## Selection by density from crystals of two elements

This entry searches 13 crystals of two elements for a density of 3.60 g/cm³ within 0.50 g/cm³, calculating one candidate at a time by PBE in ABINIT 10.8.3. The mean atomic mass of each candidate is already known and is listed below.

| candidate | structure | mean atomic mass (u) |
|---|---|---|
| GaF | CsCl type | 44.36 |
| PtTe | zinc blende | 161.34 |
| MgO | rock salt | 20.15 |
| TiTe2 | CdI2 type | 101.02 |
| ZnO | wurtzite | 40.69 |
| WB | Cmcm | 97.33 |
| AlPt3 | Cu3Au type | 153.06 |
| KCl | rock salt | 37.27 |
| GaN | zinc blende | 41.87 |
| BAs | zinc blende | 42.87 |
| YN | rock salt | 51.46 |
| CuAu | P4/mmm | 130.26 |
| InAs | zinc blende | 94.87 |

For crystals of two elements, earlier results show that a higher density mostly comes with a higher mean atomic mass. This guides my choice among the candidates. A first calculation, for WB, gives a density of 15.38 g/cm³. Since the result lies above the target, I choose a candidate with a lower mean atomic mass. It is MgO (20.15 u), and the result is 3.47 g/cm³. This crystal fits 3.60 g/cm³, and it ends the search after two runs.